### Screening crystals of space group I-4 for a target band gap

Among 13 crystals of space group I-4, the aim is a band gap of 1.03 eV within 0.20 eV. Candidates are calculated one after another with PBE in VASP 6.6.1.

Known values of volume per atom, from earlier calculations, are collected in the table below for all candidates.

| candidate | volume per atom (Å³) |
|---|---|
| HfSi5N8 | 10.67 |
| AlIn4Sb5 | 35.12 |
| ZnGa2Se4 | 25.06 |
| Si9Sn | 21.67 |
| MgSi2GeP4 | 20.97 |
| Al4As3PO16 | 16.77 |
| Nb3Si | 17.09 |
| BaSrZrHfO6 | 14.49 |
| Ta5Nb5Si6 | 16.11 |
| ZnAlInSe4 | 26.47 |
| LaLuNb2O8 | 13.32 |
| Ag2SnPbSe4 | 31.42 |
| SrCaTiSnO6 | 12.60 |

In earlier results for crystals of space group I-4, those with a larger volume per atom were mostly the ones with a smaller band gap. This is used to pick the next candidate. First comes LaLuNb2O8, whose band gap comes out as 3.91 eV. The next candidate, ZnAlInSe4, has a larger volume per atom (26.47 Å³), as the last result was too high. It gives 1.47 eV. Linear estimate from the last two results: a volume per atom of about 28.84 Å³. Nearest among those left is Ag2SnPbSe4 with 31.42 Å³. Its result is 0.50 eV. No untried candidate has a volume per atom between 26.47 Å³ and 31.42 Å³, which is where the results and the search rule place the wanted crystal. The search therefore stops here. Of the crystals computed, ZnAlInSe4 came closest, with 1.47 eV.